The question is this. At which thickness of a film with (100) faces does the work function of WP2 (C2/m) reach 4.698 eV, within 0.005 eV? Calculations with PBEsol in VASP will answer it. Runs are possible at 3.7, 7.4, 11.1 and 14.8 Å, and at no other setting.

The first setting is 3.7 Å. It gives 4.756 eV. The value from the first run is too high. That run used the outermost setting, so nothing lies further in that direction. We therefore turn to 7.4 Å, and obtain 4.737 eV.

The direction was correct, yet the target was not reached. We continue to 11.1 Å. The result is 4.696 eV. The result is close enough to 4.698 eV. The search is complete after three runs.

All runs are collected in the following table. They appear in the order of calculation.

| thickness (Å) | work function (eV) |
|---|---|
| 3.7 | 4.756 |
| 7.4 | 4.737 |
| 11.1 | 4.696 |